### Biaxial strain in its plane required for a given minimum direct gap in BiSbTe3 (single layer)

Target: minimum direct gap of BiSbTe3 (single layer) equal to 0.984 eV, within 0.009 eV. The biaxial strain in its plane needed is found from PBEsol calculations in VASP. Calculations can be carried out at -3, -1.5, 0, +1.5 and +3 % and at no other settings.

The search begins at 0 %, which gives 1.005 eV. Above target. To learn the direction, -1.5 % is tried next: 1.077 eV. Moving the other way, to +1.5 %, a value of 0.982 eV is obtained. This is within the tolerance, and the search ends. The interpolated setting for 0.984 eV is about +1.37 %.